**Locating the biaxial strain in the (110) plane at which BaSrHf2O6 (P4/mmm) reaches a set volume per atom**

We search for the biaxial strain in the (110) plane that brings the volume per atom of BaSrHf2O6 (P4/mmm) to 14.38 Å³, allowing 0.03 Å³, using PET-OMat-S+D3(BJ) in UPET 0.3.1. The setting can take the values -1.6, -0.8, 0, +0.8 and +1.6 %, and runs at intermediate settings are not possible.

Starting from 0 %, the calculation returns 14.27 Å³.

The current result is too low, and stretching a crystal usually gives it more volume. The search accordingly continues with +1.6 % and obtains 14.54 Å³.

Drawing a straight line through the last two points gives about +0.65 %. The nearest setting we can use, +0.8 %, yields 14.37 Å³.

The result is close enough to 14.38 Å³, and no further runs are needed.